### SrTiO3 (I4/mcm): finding the strain along [100] under uniaxial stress that gives the wanted minimum direct gap

For SrTiO3 (I4/mcm), which strain along [100] under uniaxial stress gives a minimum direct gap of 2.310 eV? A result within 0.003 eV counts. We find out with r2SCAN in the unnamed code. The calculations can be done at -1, 0, +1 and +2 %. No other settings are available.

The first run, at +1 %, gives 2.253 eV.

The result is too low. To see which way to go, we need a second run. At -1 % we get 2.319 eV.

The target lies between the results at -1 % and +1 %. So the next run is at 0 %, between the two. It gives 2.311 eV.

That falls within the tolerance. We are done after three runs.

Between the runs, interpolation gives about +0.02 % for exactly 2.310 eV.